The aim is to find the pressure for which KF (rock salt) has a volume per atom of 15.93 Å³, with a tolerance of 0.20 Å³. Each run is a calculation with PBEsol in the unnamed plane-wave code. Results can be looked up for the settings -2, -1, 0, 0.3, 0.7, 1.5, 3, 5, 7.5 and 10 GPa, but not for any intermediate setting.

We start at 0 GPa, which gives 18.68 Å³. We know that pressure lowers the volume per atom. With the value too high, the next run uses 1.5 GPa and gives 17.93 Å³. A straight line through the last two runs reaches the target at about 5.50 GPa. The nearest setting available is 5 GPa, which gives 16.67 Å³. Drawing a straight line through the last two results, we expect the target at about 7.06 GPa. The run at 7.5 GPa, the nearest setting we can use, gives 16.01 Å³. With this result the target of 15.93 Å³ is met, and the search ends.

All runs mentioned above appear in the table below, listed in the order in which they were made.

```
pressure (GPa)  volume per atom (Å³)
0                              18.68
1.5                            17.93
5                              16.67
7.5                            16.01
```